The question is which of 16 crystals that contain germanium has a maximum zone-centre phonon frequency without LO shift of 258.2 cm⁻¹, within 30.0 cm⁻¹. The maximum zone-centre phonon frequency without LO shift is calculated with MACE-MPA-0+D3(BJ) in MACE 0.3.16, one candidate at a time.

Previous calculations have already provided the mean nearest-neighbour distance of all candidates, as shown here:

| candidate | structure | mean nearest-neighbour distance (Å) |
|---|---|---|
| CdGe2SnO7 | C2 | 1.827 |
| ZrGeO4 | Pmn2_1 | 1.956 |
| CaLiGeHO4 | P2_1 | 1.638 |
| Zn4Si3GeSb8 | P-4 | 2.601 |
| Zr3GeO8 | P-4m2 | 2.023 |
| Hf2Zn2GeO8 | C2/m | 1.968 |
| Ge3Sn3N8 | Imm2 | 1.997 |
| CdGeAs2 | I-42d | 2.501 |
| SiGeSn2O8 | Cmmm | 1.870 |
| Zr3GeO8 | C222 | 2.000 |
| Ti2GeO6 | C222 | 1.776 |
| CaCu2GeTe4 | I-4 | 2.632 |
| MgZnGe2O6 | R3 | 1.909 |
| ZrSi4GeO12 | C2 | 1.655 |
| ZrGeO4 | P2_1/c | 1.937 |
| ZnGe3O7 | C2 | 1.789 |

For crystals that contain germanium, previous results suggest that the mean nearest-neighbour distance and the maximum zone-centre phonon frequency without LO shift tend to move in opposite directions. So a candidate with a larger mean nearest-neighbour distance is likely to have a lower maximum zone-centre phonon frequency without LO shift.

First up is Hf2Zn2GeO8, with a maximum zone-centre phonon frequency without LO shift of 684.3 cm⁻¹.

The result is above the target, so I moved to a crystal with a larger mean nearest-neighbour distance, namely CdGeAs2 (2.501 Å). That gives 250.8 cm⁻¹.

So this crystal is the one, found after two runs.